The question is at which strain along [010] under uniaxial stress the mean nearest-neighbour distance of FeCo2NiB4 (Pm) reaches 1.9501 Å, within 0.0005 Å. I answered it with PBEsol calculations in Quantum ESPRESSO. Runs are possible only at -1, 0, +1 and +2 %.

I started at 0 %, which gives 1.9470 Å.

The value so far is too low. Since stretching a crystal usually moves its atoms apart, the next run was +1 %, which gave 1.9502 Å.

The result is within the tolerance. The search is finished after two runs.